The question addressed was at what strain along [1-100] under uniaxial stress the maximum zone-centre phonon frequency without LO shift of BN (P-6m2) would be 1411.6 cm⁻¹, with a tolerance of 6.0 cm⁻¹. It was answered by a series of rVV10 calculations in the unnamed plane-wave code. The calculations were restricted to -4.5, -3, -1.5 and 0 %, and no other settings were available.

At −4.5 %, the initial calculation yielded 1455.4 cm⁻¹. Because the opening run sat at an extreme of the range and its result exceeded the target, the search continued from the one side left open. Setting −1.5 % was tried next and yielded 1373.1 cm⁻¹.

A straight line through the last two results reached the target at about −2.9 %. The nearest available setting was −3 %, which gave 1415.1 cm⁻¹. As this was within the tolerance, the search stopped at that point.